I want to find the biaxial strain in the (001) plane at which Si2Ge (C2/m) has a volume per atom of 21.0 Å³, within 0.1 Å³. For this, I run PBEsol calculations in GPAW 26.7.0. I can run the calculations only at the following settings: -4.5, -3, -1.5 and 0 %.

Run 1 is at -4.5 %. It gives 19.6 Å³. The last run left the value too low. Given that stretching a crystal usually gives it more volume, the next setting should be -1.5 %. With it I get 20.5 Å³. I estimate the target at about +0.2 % with a straight line through the previous two runs. Running at 0 %, the nearest setting, I obtain 21.0 Å³. This is close enough to 21.0 Å³, so no further run is needed.

All runs described so far are summarized below in the order in which I carried them out.

```
strain (%)	volume per atom (Å³)
-4.5	19.6
-1.5	20.5
0	21.0
```